**Tuning the volume per atom of Ni4CuAgSn2 (P4/mmm) through the share of Sn replaced by Sb**

This study searches for the share of Sn replaced by Sb that brings the volume per atom of Ni4CuAgSn2 (P4/mmm) to 13.472 Å³, to within 0.003 Å³, using PBEsol calculations in VASP. Only the settings 0, 25, 50, 75 and 100 % were available for the runs.

Starting from 75 %, the first result is 13.537 Å³. To learn which way the value moves, a second run is made at 100 %, since the result so far is too high. This run gives 13.566 Å³. A straight line through the last two runs reaches the target at about 19 %. The nearest available setting is 25 %, which gives 13.480 Å³. The last step went in the right direction but not far enough, so the next run is at 0 %, further on. It gives 13.472 Å³. That value is close enough to the target of 13.472 Å³, and no further runs are needed.